We want the band gap of Cs2AgBiBr6 (Fm-3m) at 0.843 eV, within 0.010 eV, and need the biaxial strain in the (001) plane that gets us there. Method: PBEsol, program: CP2K. The available settings are limited to -2.4, -1.6, -0.8 and 0 %, and the answer must be sought among these.

Run 1 at -2.4 % gives 0.818 eV. Since the first run already used an extreme setting and its value was too low, the search can only move one way. -0.8 % is next and gives 0.925 eV. The target lies between the results at -2.4 % and -0.8 %, so next we tried -1.6 %, in between. It gives 0.873 eV. This search ends without a match. The target, 0.843 eV, lies between the results of the neighbouring settings -2.4 % and -1.6 %, and neither is close enough. -2.4 % comes nearest, giving 0.818 eV. A linear estimate puts 0.843 eV at roughly -2.04 %.